Using PBEsol in VASP 6.6.1, we calculate the density of Ti2AlCuO6 (R3) at several settings of the biaxial strain in the (0001) plane, looking for the one that gives 4.785 g/cm³ within 0.010 g/cm³. Runs are available at -1.2, 0, +1.2 and +2.4 % and at no other settings.

The first run, at 0 %, gives 4.823 g/cm³.

The result is too high, and stretching a crystal usually lowers its density. Following that, we choose +1.2 % for the next run and obtain 4.756 g/cm³.

This search does not succeed. The neighbouring settings 0 % and +1.2 % give results on either side of the target of 4.785 g/cm³, but both are outside the tolerance. The closer result belongs to +1.2 %, at 4.756 g/cm³. Joining the two results with a straight line, we would expect the target at about +0.7 %.